# Finding the strain along [0001] under uniaxial stress at which BiTeCl (P6_3mc) reaches a target density

The density of BiTeCl (P6_3mc) depends on the strain along [0001] under uniaxial stress. Using r2SCAN+D3(BJ) in the unnamed plane-wave code, we search for the setting that brings it to 6.153 g/cm³, within 0.004 g/cm³. Only the settings -0.75, 0, +0.75 and +1.5 % can be used in the calculations.

The first run, at 0 %, gives 6.215 g/cm³.

The value obtained so far is too high. Since stretching a crystal usually lowers its density, the next run uses +1.5 %, which gives 6.154 g/cm³.

This result lies within the tolerance of the target, and the search ends here.